## Matching a wanted ionisation energy within a set of sheets that contain zirconium

Which of 11 sheets that contain zirconium has an ionisation energy of 6.2 eV, within 0.1 eV? The ionisation energy is calculated for one candidate at a time, with r2SCAN+rVV10 in VASP. The crystal structures were relaxed beforehand with another method, r2SCAN. The band gap of every candidate is known from earlier calculations. We list them below.

| candidate | band gap (eV) |
|---|---|
| Zr3Te2Se3S | 0.31 |
| ZrSnS4 | 0.64 |
| Zr2Se3S | 1.01 |
| ZrSe2 | 0.89 |
| Zr3HfTe2Se4S2 | 0.38 |
| ZrHfTeSe2S | 0.39 |
| ZrS2 | 1.57 |
| ZrHf3Te2Se4S2 | 0.42 |
| ZrTiSn2S8 | 0.48 |
| Zr2TeSe2S | 0.38 |
| Zr2SeS3 | 1.21 |

Among sheets that contain zirconium, a larger band gap mostly goes with a higher ionisation energy. This follows from earlier results and guides the search.

1. We start with Zr2SeS3, which gives 6.5 eV.
2. Too high. A crystal with a smaller band gap is next. Zr2Se3S has 1.01 eV and gives 6.2 eV.

This is the crystal we were looking for. No more candidates are needed.